The mean nearest-neighbour distance of ZrNb2N3 (P-3m1) should come to 2.1983 Å, within 0.0009 Å. The question is which pressure achieves this, and PBEsol calculations in Quantum ESPRESSO settle it. Runs were possible at a fixed set of values, namely 0, 2, 4, 6 and 8 GPa.

At 0 GPa, the first calculation yields 2.2078 Å.

So far the value is too high. Physics tells us that pressure usually brings the atoms closer together. That points the search toward 4 GPa. The run there gives 2.1986 Å.

That does it. The run at 4 GPa gives 2.1986 Å, and the target is reached after two runs.